Using LDA in VASP 6.6.1, I searched for the strain along [0001] under uniaxial stress at which the calculated density of AlGa2InSe6 (R3) equals 5.88 g/cm³ to within 0.01 g/cm³. Calculations can be carried out only at the following settings: -3, -2, -1 and 0 %.

My first run used 0 % and gave a value of 5.82 g/cm³. It is known that stretching a crystal usually lowers its density. As my value so far was too low, I moved to -1 %, where the calculation gave 5.85 g/cm³. A linear estimate from the last two runs places the target near -2.0 %. I therefore ran at -2 %, the closest setting available, and obtained 5.88 g/cm³. The result agrees with the target within the tolerance, and the search was complete after three runs.